Which of 12 crystals of space group P3m1 has an effective electron mass of 0.12 mₑ, within 0.01 mₑ? The effective electron mass was calculated for one candidate at a time with GLLB-SC in GPAW. All calculations start from structures relaxed with PBE.

For each candidate, the minimum direct gap has already been calculated. These values are collected below.

| candidate | minimum direct gap (eV) |
|---|---|
| Zn2Hg3PbS6 | 1.101 |
| MgCd2TeSe2 | 1.567 |
| Mg3Te2Se | 3.776 |
| HfSi7C8 | 1.986 |
| Zn6Te2Se3S | 0.846 |
| Cd5PbSe6 | 1.773 |
| MgGeSe2 | 0.935 |
| Al5BN6 | 5.988 |
| Al2GaP3 | 3.189 |
| Zn2Cd2SeS3 | 2.147 |
| YAl4BN6 | 4.272 |
| Al2InSb3 | 1.133 |

Earlier results for crystals of space group P3m1 show that those with a larger minimum direct gap mostly have a larger effective electron mass. This tendency guides the choice of the next candidate.

1. The value obtained for Al5BN6, the starting candidate, is 0.35 mₑ.
2. The next candidate is Mg3Te2Se, selected for its smaller minimum direct gap of 3.776 eV, since the previous value was too high. Its result is 0.24 mₑ.
3. Linear estimate from the last two points: target at a minimum direct gap of about 1.363 eV. Closest remaining candidate: MgCd2TeSe2, at 1.567 eV. Result: 0.13 mₑ.

Since the value is within the tolerance, this crystal is identified as the one sought, and no further candidates need to be examined.